The biaxial strain in the (0001) plane at which the band gap of KNbSe2 (P6_3/mmc) reaches 0.709 eV, within 0.005 eV, is determined from calculations with PBE in GPAW 26.7.0. Runs can be carried out at -3, -2, -1 and 0 % and at no other settings.

At 0 %, a value of 0.683 eV is obtained. Since the value at the extreme setting used first was too low, the search was continued on the only remaining side, with -2 %. A value of 0.746 eV was obtained. The straight line through the two latest values crosses the target at roughly -0.8 %. Accordingly, -1 % is chosen as the nearest available setting, and 0.710 eV is obtained. The result therefore agrees with the target of 0.709 eV within the tolerance, so no further runs were made. In total, three runs were required.